Which of 16 crystals that contain magnesium has a band gap of 2.600 eV, within 0.100 eV? To find out, we calculate the band gap with PBEsol in VASP 6.6.1, one candidate at a time. We begin with what earlier calculations tell us: the mean nearest-neighbour distance of every candidate, shown in the table below.

| candidate | structure | mean nearest-neighbour distance (Å) |
|---|---|---|
| Mg6Te5Se | Cmmm | 2.856 |
| CaMg9Fe2 | P6/mmm | 2.824 |
| MgHfS3 | P4mm | 2.424 |
| Mg3Ag2Te4 | P-43m | 2.792 |
| Mg4GeSnO8 | P3m1 | 1.908 |
| Ca2Mg3CdSb4 | Cm | 2.917 |
| RbMgF3 | P6_3/mmc | 2.172 |
| Mg3Zn3Cd2Se8 | Cmm2 | 2.511 |
| MgZn3CdTe5 | R3m | 2.663 |
| GdMg | CsCl type | 3.274 |
| MgSc2Ga2 | P4/mbm | 2.688 |
| Mg3CuAg4 | C222 | 2.750 |
| MgZnSbI | P3m1 | 2.678 |
| Mg3Cd4HgSe4S4 | P3m1 | 2.507 |
| MgZn4O5 | I-4 | 1.970 |
| K2Mg2SbP | P4mm | 2.981 |

Earlier results for crystals that contain magnesium show that those with a larger mean nearest-neighbour distance mostly have a smaller band gap. We used this to guide our choice of candidates.

The first candidate is K2Mg2SbP, and its band gap comes out as 1.141 eV.

Since we are below the target, we look for a smaller mean nearest-neighbour distance. For MgZn3CdTe5 it is 2.663 Å, and the result is 0.941 eV.

With MgZn3CdTe5, the value went the wrong way, contrary to what the rule of thumb suggests. Evidently the mean nearest-neighbour distance alone does not decide the outcome. We carry on. We need to bring the value up, so the next crystal should have a smaller mean nearest-neighbour distance. We pick MgHfS3 (2.424 Å) and get 0.624 eV.

The result for MgHfS3 does not fit the rule of thumb, since it lies further from the target than before. More than the mean nearest-neighbour distance must play a part, so we keep searching. We need to bring the value up, so the next crystal should have a smaller mean nearest-neighbour distance. We pick MgZn4O5 (1.970 Å) and get 1.104 eV.

That lies below the target, so we move to Mg4GeSnO8, which has a smaller mean nearest-neighbour distance of 1.908 Å. The calculation gives 2.632 eV.

With this result the crystal meets the requirement, and the search stops.